**Minimum optical phonon frequency of TiO2 (Pbca) as a function of biaxial strain in the (100) plane**

Using SevenNet-0 in SevenNet 0.13.0, I searched for the biaxial strain in the (100) plane at which TiO2 (Pbca) has a minimum optical phonon frequency of 93.64 cm⁻¹, within 1.00 cm⁻¹. Calculations are possible at -1.5, 0, +1.5 and +3 % only, and at no other setting.

A first calculation at 0 % gives 100.84 cm⁻¹.
The value is too high. With a single run the direction is not yet clear, so I tried +3 % next, which gives 80.93 cm⁻¹.
The linear estimate from the last two runs is about +1.1 %. I used +1.5 %, the nearest setting available, and it gives 93.42 cm⁻¹.
The result meets the target of 93.64 cm⁻¹ within the tolerance, so the search ends after three runs.